Finding a given longitudinal speed of sound among crystals of space group P-6m2 that contain arsenic

Candidates: 8 crystals of space group P-6m2 that contain arsenic. Target longitudinal speed of sound 3.88 km/s ± 0.05 km/s. One calculation per candidate, LDA, GPAW.

Candidates with their known mean atomic mass:

```
candidate  mean atomic mass (u)
CaLiAs                     40.6
Y4AsPS3                    62.0
BaNaAs                     78.4
BaAgAs                    106.7
SrLiAs                     56.5
BaPdAs                    106.2
Y4As2S3                    66.8
BaLiAs                     73.1
```

For crystals of space group P-6m2 that contain arsenic, earlier results give a trend: where the mean atomic mass is higher, the longitudinal speed of sound is mostly lower. The choice of candidates follows this. The first candidate, Y4AsPS3, gives 5.26 km/s. Above target, so higher mean atomic mass next: BaAgAs, mean atomic mass 106.7 u, gives 3.89 km/s. This crystal fits. No further candidates checked.